We look among 9 films that contain chlorine for one whose electron affinity equals 3.8 eV to within 0.1 eV. Each candidate in turn receives a PBE0@PBE calculation in GPAW 26.7.0. The crystal structures used here come from an earlier relaxation with r2SCAN. The following table gives, for every candidate, the band gap known from earlier calculations.

| candidate | crystal structure | film | band gap (eV) |
|---|---|---|---|
| Ba2TlPCl2(11-20) | P-6m2 | 6.6 Å | 1.49 |
| BaClF(100) | P4/nmm | 8.7 Å | 7.02 |
| RbK2Cl3(010) | Immm | 9.5 Å | 6.84 |
| Rb2SnCl6(111) | Fm-3m | 11.7 Å | 4.85 |
| Li3ICl2(110) | I4/mmm | 5.5 Å | 6.80 |
| BaCl2(001) | Pnma | 9.4 Å | 7.26 |
| Na3BrCl2(110) | I4/mmm | 5.7 Å | 6.74 |
| AgCl(001) | rock salt | 11.1 Å | 3.36 |
| KCl(110) | CsCl type | 13.2 Å | 6.27 |

The choice of the next candidate follows a trend seen in earlier results for films that contain chlorine: a larger band gap mostly comes with a smaller electron affinity. A first calculation, for BaCl2(001), returns 1.0 eV. Too low a value calls for a smaller band gap. With 3.36 eV, AgCl(001) fits, and its calculation yields 3.8 eV. This crystal matches the target 3.8 eV and ends the search after two runs.